The task is to find the biaxial strain in the (001) plane that brings the maximum zone-centre phonon frequency without LO shift of SiO2 (rutile) to 906.77 cm⁻¹, within 4.00 cm⁻¹. Each run uses PBE in the unnamed plane-wave code. Runs are possible at -2, -1, 0, +1 and +2 % only.

The first run, at −2 %, gives 944.45 cm⁻¹.

The first result, from a setting at the end of the range, lies above the target. The remaining settings all lie on one side, and the search picks −1 % from them. This run returns 923.79 cm⁻¹.

A straight line through the last two runs reaches the target at about −0.2 %. The nearest available setting is 0 %, and it gives 904.34 cm⁻¹.

With this result inside the tolerance, the search concludes after three runs.